Screening crystals that contain copper for a prescribed mean nearest-neighbour distance

Among 11 crystals that contain copper, we look for one with a mean nearest-neighbour distance of 2.543 Å within 0.030 Å. The mean nearest-neighbour distance is calculated for one candidate at a time with LDA in CP2K. For all candidates, the mean atomic mass is known in advance, as listed below.

\begin{tabular}{lr}
\hline
candidate & mean atomic mass (u) \\
\hline
Cu2Se (Pn-3m) & 68.69 \\
Cu3Sn (I4/mmm) & 77.34 \\
NiCu2Ag3Sb2 (R3m) & 94.11 \\
CuAg2Sn (Pm) & 99.50 \\
ZnNi2Cu (Heusler) & 61.58 \\
AlInCu2O4 (C2/m) & 41.61 \\
KCuH3 (cubic perovskite) & 21.13 \\
GaInCu2S4 (I-4) & 54.98 \\
ZrCu2P2 (P-3m1) & 56.05 \\
CuScO2 (P6\_3/mmc) & 35.12 \\
AlCuTe2 (P3m1) & 86.43 \\
\hline
\end{tabular}

Earlier results for crystals that contain copper show that those with a higher mean atomic mass mostly have a larger mean nearest-neighbour distance. This guides the choice among the candidates. For GaInCu2S4, the first candidate, the mean nearest-neighbour distance is 2.283 Å. This result is too low, so the next candidate should have a higher mean atomic mass. It is Cu2Se, with a mean atomic mass of 68.69 u, and gives 2.217 Å. Cu2Se does not follow the rule of thumb, as its result moved away from the target. Other factors besides the mean atomic mass play a role. Since the value is too low, NiCu2Ag3Sb2 is taken next for its higher mean atomic mass of 94.11 u. The result is 2.648 Å. From a straight line through the last two results, the target lies at a mean atomic mass of about 87.92 u. The next candidate is AlCuTe2, with 86.43 u. Its result is 2.538 Å. This crystal meets the target within the tolerance. The search is complete.